Among 8 crystals of space group P2/m, the target is a band gap of 1.18 eV to within 0.03 eV. Calculations use mBJ in VASP 6.6.1 and treat one candidate at a time. The geometries come from a prior relaxation with PBE+D3(BJ).

The mean atomic mass of each candidate is already known and listed below.

| candidate | mean atomic mass (u) |
|---|---|
| BiSbTeS2 | 104.49 |
| Bi2Sb2Te5Se | 137.85 |
| PtSnS4 | 73.67 |
| BiSbTeSe2 | 123.26 |
| ZrHf3Se8 | 104.87 |
| HfPtS4 | 83.64 |
| GeSn3Se8 | 88.38 |
| HfPtSe4 | 114.91 |

Within crystals of space group P2/m, earlier results link a higher mean atomic mass to a smaller band gap in most cases. Candidates are chosen with this in mind.

1. The search begins with ZrHf3Se8, which gives 0.75 eV.
2. Below target, so the search moves to HfPtS4, with a lower mean atomic mass (83.64 u), and obtains 1.18 eV.

This value matches the target of 1.18 eV within the tolerance, so the search ends with this crystal.